Using WC in SIESTA 5.4.2, we will calculate the formation energy of 12 crystals of four elements one by one until we find one at -0.5152 eV/atom, allowing a deviation of 0.1000 eV/atom.

From earlier calculations we already know the mean nearest-neighbour distance of each candidate. The table lists them.

| candidate | structure | mean nearest-neighbour distance (Å) |
|---|---|---|
| Ti2GeSnO8 | Cmm2 | 1.9417 |
| ZrHf2TiO8 | I-42m | 1.9777 |
| Ca2LaSiP | P4mm | 2.7819 |
| Ti2SiGeO8 | Immm | 1.8549 |
| In3SbAsP | Imm2 | 2.6555 |
| Fe2Co2Ni3Pd | Pmm2 | 2.4706 |
| Co2Pt2Si3Ge | Pm | 2.3093 |
| CdHgTeSe | Pmm2 | 2.7087 |
| BaSnB2O6 | R-3 | 1.5889 |
| CsPbBr2Cl | P4/mmm | 3.1224 |
| ScGa2BiO6 | R3 | 2.0137 |
| LaYBe3As4 | P-6m2 | 2.3510 |

Here a trend helps: among crystals of four elements, a larger mean nearest-neighbour distance mostly goes with a higher formation energy, according to earlier results. This guides which candidate to try next. First on the list is Ca2LaSiP, which gives a formation energy of -0.3764 eV/atom. That is too high, so next is a crystal with a smaller mean nearest-neighbour distance: CdHgTeSe, at 2.7087 Å. It gives -0.3049 eV/atom. Contrary to expectation, CdHgTeSe moved the result away from the target. The mean nearest-neighbour distance alone does not decide the outcome, and the search goes on. Because the result is too high, we choose Fe2Co2Ni3Pd, whose mean nearest-neighbour distance of 2.4706 Å is smaller. Its result is -0.0401 eV/atom. Here Fe2Co2Ni3Pd breaks the rule of thumb, since its result lies further from the target. This shows that mean nearest-neighbour distance is not everything, so we keep searching. Because the result is too high, we choose Co2Pt2Si3Ge, whose mean nearest-neighbour distance of 2.3093 Å is smaller. Its result is -0.5777 eV/atom. Here we have found the crystal we wanted, after four runs.